The aim is to find, among 10 crystals of space group Imm2 that contain phosphorus, a crystal whose formation energy is -0.47 eV/atom, to within 0.01 eV/atom. Candidates are calculated one after the other using PBE in Quantum ESPRESSO. From earlier calculations, the candidates have the following values of volume per atom.

| candidate | volume per atom (Å³) |
|---|---|
| Nb3AsP2 | 16.57 |
| Al3SbAsP | 24.59 |
| Ga3SbP2 | 23.60 |
| Al5AsP4 | 21.37 |
| Ga2In3As4P | 26.60 |
| Ga5AsP4 | 21.39 |
| In5AsP4 | 27.00 |
| In7Sb4P3 | 31.97 |
| Al2GaAs2P | 22.65 |
| AlGa4P5 | 20.84 |

As a guide, earlier results show that crystals of space group Imm2 that contain phosphorus with a larger volume per atom mostly have a higher formation energy. The first crystal calculated is In5AsP4. Its formation energy is -0.24 eV/atom. Too high. Moving to a smaller volume per atom, the next choice is Al2GaAs2P (22.65 Å³), which yields -0.47 eV/atom. Al2GaAs2P meets the target with -0.47 eV/atom, after two runs in all.